This entry tracks a search over strain along [010] under uniaxial stress for Co5RuW2 (Amm2). The target is a uniaxial stress of 5.89 GPa within 1.00 GPa, and each run uses PBEsol in VASP. Only -3, -1.5, +1.5 and +3 % are available as settings for the runs.

Starting point +3 % yields 11.04 GPa. Because more stretching needs more tensile stress, a value that is too high means stepping toward −1.5 %. Result: −7.15 GPa. Drawing a straight line through the two latest results puts the target at about +1.7 %, so +1.5 % is used as the nearest available setting. Result: 6.06 GPa. Close enough to 5.89 GPa. Done after three runs.